Selecting from crystals of four elements by mean nearest-neighbour distance

We look for a crystal among 8 crystals of four elements whose mean nearest-neighbour distance is 2.313 Å, to within 0.020 Å. Each candidate is calculated in turn with r2SCAN, using VASP.

For all candidates, the mean atomic mass is known in advance. The values are as follows.

| candidate | mean atomic mass (u) |
|---|---|
| Al2Ga2InSb5 (R3m) | 91.7 |
| AlIn2AsP2 (I-4m2) | 65.6 |
| Mg4PbSe2S3 (I4mm) | 55.9 |
| La2LuTaO7 (Cmmm) | 67.8 |
| AlAgPbTe4 (I-4) | 121.8 |
| Al3Ga2BN6 (P31m) | 26.3 |
| Sr2YSbO6 (Fm-3m) | 48.2 |
| Mg3Zn4Cd2Se9 (Cm) | 70.6 |

In earlier results for crystals of four elements, crystals with a higher mean atomic mass were mostly found to have a larger mean nearest-neighbour distance. This is taken into account when selecting the next candidate. For La2LuTaO7, the first crystal calculated, the result is 2.148 Å. This is too low, so a crystal with a higher mean atomic mass is next: Al2Ga2InSb5, whose mean atomic mass is 91.7 u. It gives 2.680 Å. Following a straight line through the last two results, the target should lie near a mean atomic mass of 75.2 u. The closest remaining candidate, Mg3Zn4Cd2Se9 at 70.6 u, gives 2.499 Å. The search was stopped after three runs. Its rule, together with the values obtained, points to a mean atomic mass somewhere between 67.8 u and 70.6 u, and no untried candidate lies there. The closest result was the one for La2LuTaO7, which gave 2.148 Å.